Among 15 crystals that contain iron, one with a maximum atomic spin moment of 1.222 μB is sought. The tolerance is 0.090 μB. Candidates are calculated one after another with PBEsol in GPAW with local orbitals.

The table shows the density of states near the Fermi level for each candidate. These values were obtained in earlier calculations.

```
candidate,structure,DOS within 0.2 eV of the Fermi level (states/eV per atom)
LiFeSe2,P6_3mc,0.86
SrHfFe4Ge4,C2/m,0.65
Fe2SbTe,P-6m2,0.81
Fe2BiPO6,R3m,0.35
Fe3Sn,Fm-3m,0.85
Fe2BiAsO6,R3,0.40
Fe2TeSe,Pmmn,1.02
SrZrFe4Ge4,C2/m,0.65
MnFeCo2,P4/mmm,0.55
Fe2BiSbO6,R3,0.43
FeRuBi2O6,R3,0.63
BeFeCo2,P4/mmm,0.59
LiFeSe2,I4_1/amd,1.05
Fe2CoGe,F-43m,0.47
FeBiI,Pmn2_1,0.79
```

For crystals that contain iron, earlier results link density of states near the Fermi level and maximum atomic spin moment. A higher value of one mostly comes with a lower value of the other. The choice of candidates follows this. A first calculation for Fe2CoGe yields a maximum atomic spin moment of 2.548 μB. Too high a value calls for a higher density of states near the Fermi level. The next candidate is Fe2SbTe, at 0.81 states/eV per atom. The result is 1.232 μB. This value is close enough to the target. No further crystal is checked.